Selection among crystals of three elements by minimum direct gap

Which of 11 crystals of three elements has a minimum direct gap of 0.83 eV within 0.10 eV? Candidates are calculated one at a time with LDA in Quantum ESPRESSO. The crystal structures were relaxed beforehand with a different method, PBE. The mean atomic mass of each candidate is already known and is listed below.

\begin{tabular}{lrr}
\hline
candidate & structure & mean atomic mass (u) \\
\hline
Cd2SeS & R3m & 84 \\
Sn4SeS7 & R3m & 65 \\
CaHCl & P6\_3/mmc & 26 \\
HfSn3O8 & P2/m & 55 \\
GaAl3N4 & P3m1 & 26 \\
ZnCd2S3 & P3m1 & 64 \\
ZnSO4 & F-43m & 27 \\
Sc5AlN6 & P31m & 28 \\
ScTaO4 & Cmc2\_1 & 48 \\
ZrSi2O6 & C222 & 27 \\
Cs2PdCl6 & Fm-3m & 65 \\
\hline
\end{tabular}

Within crystals of three elements, earlier results link a higher mean atomic mass to a smaller minimum direct gap in most cases. The selection relies on this.

The search starts with CaHCl, which gives 3.37 eV. The last value is too high. Moving to a higher mean atomic mass, the next candidate is HfSn3O8, with 55 u. It gives 1.23 eV. By a linear estimate from the last two results, the target lies at a mean atomic mass near 60 u. ZnCd2S3, at 64 u, is the closest remaining candidate and gives 0.87 eV. The target of 0.83 eV is met by this crystal, and the search stops here.